### Screening crystals that contain titanium by bulk modulus

The question: which of 11 crystals that contain titanium has a bulk modulus of 161.82 GPa, within 5.00 GPa? The bulk modulus is calculated with PET-OMat-S in UPET 0.3.1, one candidate at a time.

For each candidate, earlier calculations provide the formation energy. These values are collected below.

```
candidate	structure	formation energy (eV/atom)
Ti2TaAl12Mo	P4/mmm	-0.354
Zr2TiMoN2	Amm2	-1.086
TiGeSnC	P3m1	0.440
TiTaNb2C4	P2/m	-0.673
TiAl2GaSb2As2	P-4m2	-0.199
TiNbCu2	Pmmm	0.017
TiNbCo4	Pmma	-0.233
Ti4FeCo3	Im-3m	-0.401
HfTiN2	R3m	-1.487
Ti2CrPt	Heusler	-0.530
TiGa2Ag	I-4m2	-0.154
```

Earlier results for crystals that contain titanium show a trend. Those with a higher formation energy mostly have a lower bulk modulus. We use this to guide the choice. We calculate Ti2CrPt first. Its bulk modulus is 182.18 GPa. We are above the target. We pick a crystal with a higher formation energy. That is Ti2TaAl12Mo, with -0.354 eV/atom, and it gives 115.34 GPa. Drawing a straight line through the last two results gives about -0.476 eV/atom for the formation energy. Of those left, Ti4FeCo3 (-0.401 eV/atom) is nearest: 158.34 GPa. That crystal meets the target of 161.82 GPa. The search ends after three runs.